### Finding the strain along [0001] under uniaxial stress at which TlGeI3 (R3m) reaches a target band gap

For TlGeI3 (R3m), which strain along [0001] under uniaxial stress brings the band gap to 1.507 eV? We accept a result within 0.010 eV. Calculations are done with G0W0@PBE, using VASP. The crystal structures were relaxed beforehand with r2SCAN. The available settings are -0.8, 0, +0.8 and +1.6 %. No other values can be run.

We start at 0 %. The result is 1.446 eV. Too low. With one point the direction is unclear. A second run at +0.8 % gives 1.508 eV. This meets the target of 1.507 eV. The search took two runs.